## Finding a crystal with a given band gap among crystals that contain indium

Which of 14 crystals that contain indium has a band gap of 0.575 eV, within 0.080 eV? To find out, we calculate the band gap with r2SCAN in VASP for one candidate after another. The structures used here are not relaxed with the same method. They were relaxed earlier with PBEsol. Each candidate's mean atomic mass is known in advance and appears in the table below.

| candidate | mean atomic mass (u) |
|---|---|
| In3CoAu2 (P3m1) | 133 |
| In2AsN (Pm) | 80 |
| Al3InO6 (R3) | 29 |
| InAgSi (I4mm) | 84 |
| InCuO3 (R3m) | 45 |
| AlInBN3 (P3m1) | 32 |
| AlGa3InSb5 (Pm) | 96 |
| ScAlGa3InN6 (Cm) | 40 |
| Ga2In2As3P (Pm) | 78 |
| InPt3 (Cu3Au type) | 175 |
| Y2Sc2InN5 (I4mm) | 45 |
| AgInTe2 (P3m1) | 119 |
| NaZr2InO6 (P4/mmm) | 42 |
| Sc4In3N7 (Cm) | 44 |

Among crystals that contain indium, a higher mean atomic mass has mostly gone with a smaller band gap in earlier results. We use this to pick the next candidate.

For the first candidate, Al3InO6, the band gap comes out as 4.432 eV.

The result lies above the target, so the search moves to a higher mean atomic mass. In3CoAu2, at 133 u, gives 0.000 eV.

Drawing a straight line through the last two results, we expect the target near a mean atomic mass of 120 u. AgInTe2, with 119 u, is the nearest remaining candidate and gives 0.000 eV.

Since the value falls short of the target, InAgSi was taken next because of its lower mean atomic mass of 84 u. The result is 0.000 eV.

The value lies below the target. The next candidate, Ga2In2As3P, has a lower mean atomic mass of 78 u and yields 0.578 eV.

That matches the target of 0.575 eV, so this crystal is the one sought.